Dependence of the lattice parameter b of SiGe3O8 (Immm) on pressure

The target is a lattice parameter b of 6.1372 Å ± 0.0030 Å for SiGe3O8 (Immm). The pressure is varied, and each setting is evaluated with PBEsol in VASP. No settings other than 0, 1.5, 3, 4.5 and 6 GPa are accessible in the calculations.

Starting at 0 GPa gave 6.1671 Å. It is known that pressure usually shortens the lattice parameters. Because the current value is too high, 1.5 GPa was chosen next, and it yielded 6.1514 Å.

A linear estimate from the last two results places the target near 2.9 GPa. The closest available setting is 3 GPa, which gave 6.1364 Å. With this result inside the tolerance, the search was concluded after three runs.